## Which of the crystals with the rock-salt structure reaches the wanted longitudinal speed of sound

This section follows a search through 8 crystals with the rock-salt structure for a longitudinal speed of sound of 3.38 km/s, with a tolerance of 0.10 km/s, where each candidate was calculated in turn with r2SCAN+D3(BJ) in GPAW 26.7.0. The mean atomic mass, already known for each candidate, is listed in the following table.

```
candidate  mean atomic mass (u)
CsCl                         84
HgTe                        164
CdS                          72
SrTe                        108
RbCl                         60
NaF                          21
CuTe                         96
NaH                          12
```

Among crystals with the rock-salt structure, a higher mean atomic mass has mostly gone along with a lower longitudinal speed of sound in earlier results, which served as a guide in this search.

The first candidate is NaF, whose longitudinal speed of sound comes out as 6.04 km/s.

Since the result lies above the target, the next candidate has a higher mean atomic mass. It is SrTe, at 108 u, and it gives 3.75 km/s.

The value is too high, which points to a crystal with a higher mean atomic mass, and HgTe, whose mean atomic mass is 164 u, yields 2.93 km/s.

No untried candidate lies in the range where the search now points. The results so far, read together with the guiding rule, indicate a mean atomic mass between 108 u and 164 u for the wanted crystal, and every candidate not yet computed lies outside it. The search therefore concludes here, with SrTe at 3.75 km/s as the closest result.